The runs below search 9 point defects in crystals that contain bromine for one with a change in volume per atom of -2.581 %, within 0.200 %. Candidates are taken in turn, and each is calculated with PBE+D3(BJ) in GPAW 26.7.0.

The following table lists the candidates together with their distance to the site's neighbours, which earlier calculations had already provided.

| candidate | crystal structure | defect | mean distance to neighbours (Å) |
|---|---|---|---|
| Ru2Br5Cl | Amm2 | 20% S | 2.2037 |
| Al2Se2BrCl | Pmm2 | 25% Sb, −1.2% biaxial strain in the (001) plane | 2.6786 |
| NiIBr | R3m | Cl-doped, cell of 24 atoms | 2.4830 |
| PdBr2 | C2/c | 12.5% Te | 2.5574 |
| CuIBr | P-4m2 | Se-doped, cell of 24 atoms | 2.3063 |
| GaSBr | Pmmn | I-doped, cell of 24 atoms | 2.7263 |
| CdHgBr4 | P-4m2 | Te-doped, +0.75% biaxial strain in the (001) plane, cell of 24 atoms | 2.7076 |
| ZrBr3 | P6_3/mcm | 16.7% Ti | 2.6224 |
| RuBr3 | P6_3/mcm | I-doped, cell of 24 atoms | 2.6494 |

Since earlier results for point defects in crystals that contain bromine show that those with a larger distance to the site's neighbours mostly also have a larger change in volume per atom, the distance to the site's neighbours served as a guide in choosing the next candidate.

The search starts with I-doped RuBr3, whose change in volume per atom comes out at 1.311 %. That result is too high, so the next candidate is a crystal with a smaller distance to the site's neighbours: Cl-doped NiIBr, whose distance to the site's neighbours is 2.4830 Å. It gives -0.766 %. A straight line through the last two results puts the target at a distance to the site's neighbours of about 2.3376 Å. Of the candidates left, Se-doped CuIBr comes closest, with 2.3063 Å, and gives -1.886 %. To bring the value down, the search turns to Ru2Br5Cl with 20% S, which has a smaller distance to the site's neighbours of 2.2037 Å. Its result is -2.492 %. That result matches the target of -2.581 %, so this crystal is the one that was sought.